## Crystals of space group C2: selection by band gap

Which of 14 crystals of space group C2 has a band gap of 3.71 eV, within 0.20 eV? The band gap is calculated for one candidate at a time with mBJ in VASP 6.6.1. The crystal structures had previously been relaxed with r2SCAN. Each candidate's mean atomic mass, known beforehand, is given in the table below.

| candidate | mean atomic mass (u) |
|---|---|
| HfSnSe2S2 | 86.54 |
| ZnGe2SnO7 | 40.12 |
| Si2GeO6 | 24.98 |
| AlGa3Cd2S8 | 51.25 |
| AlGaCu2Se2S2 | 55.73 |
| GaIn3Hg2Se8 | 103.37 |
| MgZn2CdO4 | 41.43 |
| Lu2Y2S5O | 70.41 |
| TiC3O8 | 17.66 |
| Mg2GeSnAs2P2 | 56.47 |
| TiSn3Se2S6 | 62.86 |
| SnC3O8 | 23.56 |
| Li4GeCO6 | 17.37 |
| HfWO5 | 63.19 |

The choice is guided by earlier results for crystals of space group C2, in which a higher mean atomic mass is mostly accompanied by a smaller band gap. The search begins with SnC3O8, which gives 4.84 eV. The result exceeds the target. The next candidate is therefore ZnGe2SnO7, whose mean atomic mass is higher at 40.12 u, and it yields 4.05 eV. The straight line through the two most recent results meets the target at a mean atomic mass of about 47.25 u. Nearest of the rest is AlGa3Cd2S8, at 51.25 u, with a result of 3.63 eV. This crystal meets the target within the tolerance and is the one sought, found after three runs.